This search covers 16 crystals that contain titanium. The target formation energy is -0.8320 eV/atom, within 0.1000 eV/atom. Candidates are calculated one after the other with PBEsol in SIESTA 5.4.2. For each candidate, earlier calculations provide the volume per atom. These values are listed below.

| candidate | structure | volume per atom (Å³) |
|---|---|---|
| TiNiSi2 | Pmmn | 13.06 |
| Cs2TiF6 | P-3m1 | 17.79 |
| Ba2SrTi3O9 | Cmmm | 12.35 |
| TiWO4 | P2/c | 10.54 |
| TiSn3Se2S6 | C2 | 23.62 |
| Ti3WO8 | P2/m | 10.58 |
| Ti7NbN8 | C2/m | 9.55 |
| TiPbSO2 | P4/mmm | 15.12 |
| TiVAl2 | P4/mmm | 14.89 |
| TiZnCl6 | R-3 | 20.92 |
| La2ScTi | Pmm2 | 26.36 |
| Ti3NbO8 | P2/m | 10.71 |
| Ti4NbN5 | C2/m | 9.61 |
| TiTaAl4Ni2 | Pmm2 | 14.19 |
| TiNb | Cmmm | 17.04 |
| TiNbCo2Si2 | P2_1/m | 12.88 |

Guide for the search: in earlier results for crystals that contain titanium, the formation energy is mostly higher where the volume per atom is larger. First candidate: Ti4NbN5. Its formation energy comes out at -2.0670 eV/atom. Below the target. Next candidate: TiTaAl4Ni2, with a larger volume per atom of 14.19 Å³. Result: -0.3136 eV/atom. A straight line through the last two results puts the target at a volume per atom of about 12.84 Å³. Of the candidates left, TiNbCo2Si2 comes nearest with 12.88 Å³, and it gives -0.8513 eV/atom. This is the crystal we were looking for. No further candidate is needed.